For Ni2PdPtSi4 (Pm), the task is to tune the biaxial strain in the (001) plane until the volume per atom is 13.30 Å³ to within 0.02 Å³. The calculations were done with PBEsol in VASP. The calculations can only be done at -1.6, -0.8, 0, +0.8 and +1.6 %. Any answer has to come from that set.

Starting at -0.8 %, the result is 13.24 Å³. As the value is too low and stretching a crystal usually gives it more volume, the search shifts to 0 %. That run gave 13.35 Å³. No setting hits the target here. -0.8 % and 0 % are neighbours, and 13.30 Å³ lies between their results, but neither lands within the tolerance. The closest is 0 %, with 13.35 Å³. A straight line between the two results reaches 13.30 Å³ at about -0.36 %.